Search over biaxial strain in the (10-10) plane for BiFeO3 (R3c): the density should come to 8.719 g/cm³ within 0.020 g/cm³. Calculations: PBEsol, VASP. Only the settings -2, -1, 0, +1 and +2 % are open for runs.

At 0 % the calculation gives 8.586 g/cm³. So far the result is too low. Because stretching a crystal usually lowers its density, the search moves to -1 %. The result there is 8.670 g/cm³.

A straight line through the last two runs reaches the target at about -1.6 %. Nearest available setting: -2 %, giving 8.754 g/cm³. The target of 8.719 g/cm³ falls between the results of two adjacent settings, -2 % and -1 %. Both miss the tolerance, so the search stops without a match. The best available is -2 % at 8.754 g/cm³. A linear estimate places the target at about -1.6 %.